To find a surface energy of 2.5 J/m², within 0.1 J/m², among 13 films with (10-10) faces, I ran PBE calculations in the unnamed code for one candidate after another.

From earlier calculations, the mean nearest-neighbour distance is already available for all candidates:

| candidate | crystal structure | film | mean nearest-neighbour distance (Å) |
|---|---|---|---|
| BaCu(10-10) | P6_3/mmc | 3.9 Å | 2.739 |
| Ni3W2Si(10-10) | P6_3/mmc | 4.1 Å | 2.361 |
| La2Sn(10-10) | P6_3/mmc | 19.7 Å | 3.185 |
| TiCoSi(10-10) | P-62m | 10.4 Å | 2.412 |
| Li2Ga4PtRh(10-10) | R-3m | 6.3 Å | 2.581 |
| AlP(10-10) | wurtzite | 13.5 Å | 2.346 |
| TiReSi(10-10) | P-62m | 13.8 Å | 2.502 |
| Pd(10-10) | hcp | 19.2 Å | 2.740 |
| Ta2NbC3(10-10) | P-3m1 | 11.0 Å | 2.125 |
| MgIn5(10-10) | P-62m | 15.1 Å | 3.203 |
| AlN(10-10) | wurtzite | 5.4 Å | 1.801 |
| ScNbInC(10-10) | P6_3mc | 11.3 Å | 2.397 |
| NiCu3Pt2(10-10) | P-3m1 | 4.7 Å | 2.492 |

The choice of the next candidate is guided by earlier results for films with (10-10) faces, in which a larger mean nearest-neighbour distance mostly coincided with a lower surface energy. Starting with Ta2NbC3(10-10), the result is 3.3 J/m². Since the result is above the target, I chose a crystal with a larger mean nearest-neighbour distance, namely TiCoSi(10-10) (2.412 Å), which gave 2.8 J/m². A linear estimate from the last two results points to a mean nearest-neighbour distance near 2.584 Å. The closest remaining candidate is Li2Ga4PtRh(10-10), at 2.581 Å, which gives 1.0 J/m². That is too low, so the next candidate should have a smaller mean nearest-neighbour distance: NiCu3Pt2(10-10), at 2.492 Å. It gave 1.7 J/m². I have to report that the search did not turn up the crystal. From the data collected so far, and following the selection rule, its mean nearest-neighbour distance ought to lie between 2.412 Å and 2.492 Å. No candidate that has not yet been tried sits in that window. For reference, the closest result was 2.8 J/m² for TiCoSi(10-10).